The aim here is to find the pressure at which W3MoS8 (Imm2) has an effective hole mass of 0.47 mₑ, give or take 0.01 mₑ. Each run uses LDA in SIESTA 5.4.2. The available settings are limited to 0, 2, 4 and 8 GPa.

First up is 0 GPa, giving 0.63 mₑ. Run one used an extreme setting, and its value was too high. That leaves settings on one side only, and 2 GPa comes next, giving 0.57 mₑ. A linear estimate from the last two runs points to about 5.3 GPa. The closest setting we can use is 4 GPa, and it gives 0.53 mₑ. By a linear estimate from the last two points, the target sits at about 7.0 GPa. The run at 8 GPa, the closest available, gives 0.47 mₑ. Close enough to 0.47 mₑ, so no further runs are needed.